### Screening crystals that contain arsenic for a specified band gap

Which of 13 crystals that contain arsenic has a band gap of 1.054 eV, within 0.040 eV? The band gap is calculated with LDA in VASP 6.6.1, one candidate at a time. The mean atomic mass of each candidate is already known:

\begin{tabular}{lrr}
\hline
candidate & structure & mean atomic mass (u) \\
\hline
Al3Ga3As5P & P3m1 & 58 \\
Pd3As & I-4 & 99 \\
Ga5As4P & I-4 & 68 \\
Ga3In2Sb2As3 & R3m & 91 \\
GaAlAs2 & R3m & 62 \\
GaAs & zinc blende & 72 \\
Ga4SbAs2P & R3m & 73 \\
Al3Ga2As5 & R3m & 60 \\
Al2GaAs3 & Imm2 & 58 \\
MgBe2As2 & P-3m1 & 38 \\
GaIn2AsP2 & P-3m1 & 73 \\
CoRuAs & P4/nmm & 78 \\
Ga4InAs5 & R3m & 77 \\
\hline
\end{tabular}

Earlier results for crystals that contain arsenic show that a higher mean atomic mass mostly goes with a smaller band gap. This guides the choice of candidates.

1. The first candidate is Ga3In2Sb2As3, with a band gap of 0.000 eV.
2. The value lies below the target, so Al3Ga3As5P is chosen for its lower mean atomic mass, 58 u. It yields 1.033 eV.

The result is within the tolerance. This crystal is the one sought, found after two runs.